### Finding the biaxial strain in the (001) plane that gives Sb2As2Te5Se (Pm) a chosen in-plane stress

The question here is at which biaxial strain in the (001) plane the in-plane stress of Sb2As2Te5Se (Pm) reaches 0.42 GPa, within 0.08 GPa. I answered it with PBE+D3(BJ) calculations in VASP. Runs are possible only at the following settings: -1, -0.5, +0.5 and +1 %.

The search begins at −0.5 %. Here the result is −0.39 GPa. So far the result is too low. Since more stretching needs more tensile stress, the next setting should be +0.5 %. The run with +0.5 % gives 0.39 GPa. The target of 0.42 GPa is met within the tolerance. The search took two runs.